**Tuning the density of FeNiO2 (P3m1) by biaxial strain in the (0001) plane**

Calculations with SevenNet-0, carried out in SevenNet, are used to find the biaxial strain in the (0001) plane at which FeNiO2 (P3m1) has a density of 6.318 g/cm³, to within 0.020 g/cm³. At settings other than -3.6, -2.4, -1.2 and 0 %, no runs could be done.

A first run is made at -1.2 %. It gives 6.093 g/cm³. The current result is too low, and stretching a crystal usually lowers its density. This fixes the side on which the next setting is chosen. At -3.6 % the calculation gives 6.315 g/cm³. The result therefore agrees with the target of 6.318 g/cm³ within the tolerance, and no further run is needed.